## Biaxial strain in the (001) plane as a route to a target minimum direct gap in Cd3Br4F2 (I4/mmm)

At which biaxial strain in the (001) plane does the minimum direct gap of Cd3Br4F2 (I4/mmm) reach 1.762 eV, within 0.009 eV? Calculations with PBEsol in SIESTA 5.4.2 answer this. The available settings are 0, +0.8, +1.6 and +2.4 %, and no others can be run.

The search starts at 0 %. The result is 1.811 eV.

The result of the first run, taken at an end of the available settings, is too high. This leaves the settings on one side only. With +0.8 %, the calculation gives 1.761 eV.

That meets the target within the tolerance, so the search finishes with two runs.

Interpolated between the runs, 1.762 eV itself lies at about +0.784 %.